### A search among films with (110) faces that contain tin for a target electron affinity

The question considered here is which of 9 films with (110) faces that contain tin reaches an electron affinity of 3.011 eV to within 0.100 eV. Calculations in CP2K 2026.2 with LDA address it, candidate by candidate.

Values of the band gap, obtained in earlier calculations, are available for all candidates and are given below.

| candidate | crystal structure | film | band gap (eV) |
|---|---|---|---|
| Sn(110) | diamond | 7.1 Å, H-capped | 0.952 |
| Mg2ZnSnO4(110) | – | 8 Å, Sn at the surface | 1.837 |
| SnSe(110) | rock salt | 12.6 Å | 0.302 |
| SiGe2Sn(110) | I-42d | 6.3 Å, H-capped | 1.453 |
| GeSn(110) | zinc blende | 6.5 Å, H-capped | 1.115 |
| ZrNiSn(110) | half-Heusler | 4.3 Å | 0.263 |
| PbSnS2(110) | P4/mmm | 11.8 Å | 0.915 |
| Ti3Sn3Se2S10(110) | – | 8 Å, Se at the surface | 0.512 |
| TiSnS4(110) | – | 8 Å, S at the surface | 0.555 |

As earlier results for films with (110) faces that contain tin show, those with a larger band gap mostly have a smaller electron affinity, and this relationship informs the order in which candidates are examined.

For GeSn(110), the first crystal considered, the electron affinity comes out as 3.339 eV. This value is too high, so a crystal with a larger band gap is considered next: SiGe2Sn(110), whose band gap is 1.453 eV. It gives 3.067 eV. The deviation from the target lies within the tolerance. This crystal is accordingly the one sought, found after two runs.